At what strain along [1-100] under uniaxial stress does ZrHfS4 (P-3m1) reach a band gap of 1.34 eV, within 0.02 eV? I worked it out with HSE06@PBE calculations in GPAW 26.7.0. Before these calculations, the geometries had already been relaxed with PBE+D3(BJ). Keep in mind that I can only compute at -4.5, -3, -1.5 and 0 %.

I started at 0 % and got 1.66 eV. With the first run placed at one end of the range of settings and its result too high, all remaining candidates lie on a single side. Among them, -3 % comes next, and it gives 1.49 eV.

A linear estimate from the last two runs gives roughly -5.6 %, so the next run was at -4.5 %, the closest I can do, with 1.34 eV. That falls inside the tolerance, and the search took three runs in total.